### Finding the pressure that gives AlPt (P2_13) a set lattice parameter a

Search over pressure for AlPt (P2_13): the lattice parameter a should come to 4.8668 Å within 0.0030 Å. Calculations: PBEsol, CP2K 2026.2. Runs are limited to 0, 2.5, 5 and 7.5 GPa.

Starting at 0 GPa, the result is 4.8844 Å.

So far the result is too high. Because pressure usually shortens the lattice parameters, the search moves to 2.5 GPa. The result there is 4.8647 Å. That lies close enough to the target of 4.8668 Å, and the search stops here after two runs.